The question considered is which of 8 crystals that contain rhodium reaches an elastic constant C11 of 172.8 GPa, with a tolerance of 6.0 GPa. The elastic constant C11 is computed candidate by candidate, with SevenNet-l3i5 in SevenNet. Each candidate's volume per atom has already been calculated. The values are given in the table below.

```
candidate    structure  volume per atom (Å³)
Pd3Rh       Cu3Au type                  15.1
Cu2PtRh            R3m                  13.7
NbNi2Rh         P4/mmm                  13.5
Cu3Rh3Sn2         R-3m                  15.2
Al3CuRh          P-3m1                  15.5
Al4Co2RhRu      I4/mmm                  12.6
Ga2PtRh         P4/mmm                  14.8
PtRhIr2         I4/mmm                  14.8
```

The search draws on a tendency seen in earlier results for crystals that contain rhodium, where those with a larger volume per atom mostly have a lower elastic constant C11.

The search starts with PtRhIr2, which gives 375.6 GPa.

As the result exceeds the target, the next candidate should have a larger volume per atom. Al3CuRh, with 15.5 Å³, yields 175.3 GPa.

This value lies within the tolerance, which identifies the crystal sought. The search stops after two runs.